**Search among crystals that contain strontium for a target mean nearest-neighbour distance**

This section searches 13 crystals that contain strontium for a mean nearest-neighbour distance of 2.633 Å, within 0.030 Å. Each candidate is calculated in turn with PBEsol in the unnamed code.

For every candidate, the mean atomic mass is already known. It is given in the table below.

\begin{tabular}{lrr}
\hline
candidate & structure & mean atomic mass (u) \\
\hline
SrSi2 & CdI2 type & 47.93 \\
SrZnF4 & Cmc2\_1 & 38.17 \\
Sr5W5Si6 & Cm & 95.36 \\
Sr2NbInS6 & Pmm2 & 57.53 \\
SrMnTeO & Cmcm & 71.54 \\
SrNb6O16 & Amm2 & 39.18 \\
SrF2 & Pnma & 41.87 \\
Sr2Ca4GeSnO2 & Cmmm & 55.89 \\
SrSiO3 & cubic perovskite & 32.74 \\
Sr4MnPdO6 & C2/m & 50.65 \\
SrCaTa2O6 & P4/mmm & 58.56 \\
Sr3CaTi2Pb2O12 & P-4 & 50.25 \\
Sr2ScBiO6 & R-3 & 52.52 \\
\hline
\end{tabular}

For crystals that contain strontium, earlier results link mean atomic mass and mean nearest-neighbour distance. A higher value of one mostly comes with a higher value of the other. The choice of candidates follows this.

The first run is for SrSiO3. It gives 1.977 Å. The target is higher than this. A higher mean atomic mass is needed. SrMnTeO, with 71.54 u, yields 2.289 Å. The result is too low. So the search turns to a higher mean atomic mass. The choice is Sr5W5Si6, at 95.36 u. Its result is 2.629 Å. The target of 2.633 Å is reached within the tolerance. This crystal is the answer, found after three runs.